At which biaxial strain in the (10-10) plane would the net spin moment per atom of GaInFe2O6 (P-3m1) come to 0.527 μB, within 0.001 μB? We answered this with PBE runs in VASP 6.6.1. Runs were possible only at -1.5, -0.75, 0, +0.75 and +1.5 %.

A first run at 0 % gave 0.848 μB. Too high, with no direction known from one run: the next run was at +0.75 % and gave 0.852 μB. Reversing direction, we ran at -0.75 %, with a result of 0.527 μB. The value was within the tolerance, which ended the search.